Dependence of the uniaxial stress of YInN2 (P4/mmm) on strain along [110] under uniaxial stress

Using PBE in VASP, we search for the strain along [110] under uniaxial stress at which YInN2 (P4/mmm) has a uniaxial stress of 2.3 GPa, to within 0.4 GPa. Calculations are available only at -2, -1, +1 and +2 %.

The calculation at −2 %, the starting point, gives −4.9 GPa. It is known that more stretching needs more tensile stress. As the result was too low, the search moved to −1 % and obtained −2.3 GPa. A straight line through the last two runs reaches the target at about +0.8 %. The nearest available setting, +1 %, gives 2.1 GPa. The target of 2.3 GPa is thus met within the tolerance, and the search stops here.